We want to find the thickness of a hydrogen-capped film with (001) faces at which Ge (diamond) has a minimum direct gap of 2.04 eV, to within 0.07 eV. The calculations are done with PBE in GPAW 26.7.0. Each run must use one of the settings 4.3, 7.2, 10.1 and 13 Å. Other settings are not available.

At 13 Å, the first calculation gives 0.65 eV.

We started at the edge of the range of settings, and the value obtained there falls short of the target. This leaves only one side open. The second step therefore takes 10.1 Å, and the calculation returns 0.92 eV.

Since the last step moved toward the target but fell short, we continue in the same direction to 7.2 Å, which yields 1.36 eV.

Right direction, not far enough. A run at 4.3 Å gives 2.04 eV.

This lies within the tolerance around the target of 2.04 eV, so the search ends after four runs.